Below, the biaxial strain in the (001) plane is varied for LiPtSi (half-Heusler) until its density lies within 0.008 g/cm³ of 8.331 g/cm³. The calculations were done in VASP with PBEsol. Results can be looked up for the settings 0, +1, +2 and +3 %, but not for any intermediate setting.

A first calculation at +2 % yields 8.278 g/cm³. Given that the value is too low and that stretching a crystal usually lowers its density, the appropriate next setting is 0 %. It yields 8.383 g/cm³. A linear estimate from the last two runs puts the target near +1.0 %. We use the closest available setting, +1 %, and get 8.336 g/cm³. This is within tolerance: 8.336 g/cm³ at +1 %. The search took three runs.

All runs mentioned above appear in the table below, listed in the order in which they were made.

| strain (%) | density (g/cm³) |
|---|---|
| 2 | 8.278 |
| 0 | 8.383 |
| 1 | 8.336 |